# The biaxial strain in the (001) plane that gives ZrHfSi2O8 (I-4m2) a chosen effective electron mass

The task is to find a biaxial strain in the (001) plane for ZrHfSi2O8 (I-4m2). At that biaxial strain in the (001) plane, the effective electron mass should be 2.245 mₑ, within 0.020 mₑ. Calculations with PBE in SIESTA 5.4.2 answer this. The settings at which a calculation may be performed are restricted to -0.8, 0, +0.8 and +1.6 %.

Start at 0 %. The result is 2.101 mₑ.

The value is too low. With one run, the direction is open. A second run at +1.6 % yields 2.401 mₑ.

A straight line through the last two runs reaches the target at about +0.77 %. The nearest available setting is +0.8 %. It gives 2.250 mₑ.

The value is close enough to the target. No further runs are needed.